A crystal among films that contain sulfur with the target electron affinity

Here is how I searched 12 films that contain sulfur for an electron affinity of 1.9 eV, to within 0.1 eV. Each candidate was calculated separately with PBE in CP2K 2026.2. The table below lists the band gap of each candidate, which I took from earlier calculations.

```
candidate       crystal structure                   film  band gap (eV)
KYS2(11-20)                  R-3m                 10.1 Å          2.018
Ag4GeCS6(010)                  Cm                  5.9 Å          0.816
HfSnS4(110)                  Imma                  5.2 Å          0.967
BaS(110)                rock salt                 11.2 Å          1.710
TiSnS4(110)                  Imma                  7.6 Å          0.558
Li2ScBiS4(010)               C2/m                  9.5 Å          1.163
Co2SbAsS2(001)               P2_1                 17.2 Å          0.312
Cd5SeS4(11-20)                R3m                  8.5 Å          1.631
Li3PSe2S2(110)               Fmm2                 11.6 Å          2.129
CdHgSeS(11-20)                  –  9 Å, S at the surface          1.133
ScCuS2(11-20)                P3m1                  5.6 Å          0.984
PbS(110)                rock salt                 12.7 Å          1.141
```

Earlier results for films that contain sulfur show that those with a larger band gap mostly have a smaller electron affinity, so I used that to guide my choice.

1. I started with Co2SbAsS2(001), whose electron affinity came out at 4.5 eV.
2. The result exceeded the target, and a candidate with a larger band gap was chosen, BaS(110) at 1.710 eV. This gave 1.9 eV.

So this one fits, and I did not need to look further.